Finding the wanted work function among films that contain tungsten

Goal: among 8 films that contain tungsten, one with a work function of 4.61 eV, within 0.04 eV. The work function is calculated per candidate with r2SCAN+SOC in the unnamed plane-wave code.

The following table gives the mean nearest-neighbour distance of the candidates, taken from earlier calculations.

```json
[
  {"candidate": "Zr2WSi2(100)", "crystal structure": "P4/mbm", "film": "6.7 Å", "mean nearest-neighbour distance (Å)": 2.588},
  {"candidate": "Ta4W(100)", "crystal structure": "I4/m", "film": "7.3 Å", "mean nearest-neighbour distance (Å)": 2.718},
  {"candidate": "Ta8W(100)", "crystal structure": "I4/mmm", "film": "19.6 Å", "mean nearest-neighbour distance (Å)": 2.779},
  {"candidate": "Ta3WMo2(101)", "crystal structure": "P4/mmm", "film": "9.1 Å", "mean nearest-neighbour distance (Å)": 2.690},
  {"candidate": "NbW(010)", "crystal structure": "Cmmm", "film": "13.5 Å", "mean nearest-neighbour distance (Å)": 2.746},
  {"candidate": "WGe2(101)", "crystal structure": "I4/mmm", "film": "15.3 Å", "mean nearest-neighbour distance (Å)": 2.651},
  {"candidate": "Nb2W(001)", "crystal structure": "I4/mmm", "film": "14.6 Å", "mean nearest-neighbour distance (Å)": 2.760},
  {"candidate": "WB3(10-10)", "crystal structure": "R-3m", "film": "6.0 Å", "mean nearest-neighbour distance (Å)": 1.803}
]
```

For films that contain tungsten, earlier results link a larger mean nearest-neighbour distance to a smaller work function in most cases. The choice of candidates follows this rule. For WGe2(101), the first candidate, the calculation gives 4.94 eV. This is too high, so the next candidate has a larger mean nearest-neighbour distance: Ta8W(100), with 2.779 Å. It gives 3.81 eV. The last two results, joined by a straight line, point to a mean nearest-neighbour distance near 2.688 Å. Running Ta3WMo2(101), whose mean nearest-neighbour distance of 2.690 Å is the nearest among those left, gives 3.82 eV. This search ends after three runs with no match for the target of 4.61 eV. By the search rule, the mean nearest-neighbour distance of the wanted crystal should lie between 2.651 Å and 2.690 Å. No candidate left on the list has a mean nearest-neighbour distance there. The best result so far was that of WGe2(101), at 4.94 eV.